Problem: which of 9 point defects in crystals that contain hydrogen has a maximum gap near the Fermi level of 0.4 eV, within 0.1 eV? The maximum gap near the Fermi level is calculated with PBEsol in GPAW 26.7.0, one candidate at a time. The following table lists the change in volume per atom of each candidate, known from earlier calculations.

```
candidate	crystal structure	defect	change in volume (%)
KHS	Pmc2_1	Se-doped, cell of 24 atoms	1.4
NaH	rock salt	Sn-doped, cell of 32 atoms	3.6
RbMgH3	cubic perovskite	K-doped, cell of 40 atoms	-0.8
NaHF2	R-3m	Cd-doped, cell of 32 atoms	4.1
Cs2PtH6	Fm-3m	Fe-doped, cell of 36 atoms	-0.8
CuH	wurtzite	Pt-doped, cell of 36 atoms	1.4
SrH2	fluorite	Sc-doped, cell of 48 atoms	-4.1
NaLi2H3	P-3m1	Ca-doped, cell of 54 atoms	2.2
LiHS	Pmc2_1	25% Mn	-5.9
```

Earlier results for point defects in crystals that contain hydrogen show that those with a larger change in volume per atom mostly have a larger maximum gap near the Fermi level. This guides the choice of the next candidate.

The first candidate is Cd-doped NaHF2. Its maximum gap near the Fermi level comes out at 4.5 eV. Too high. Next is a crystal with a smaller change in volume per atom, namely LiHS with 25% Mn (−5.9 %), which gives 0.4 eV. This is the crystal that was looked for. The search took two runs.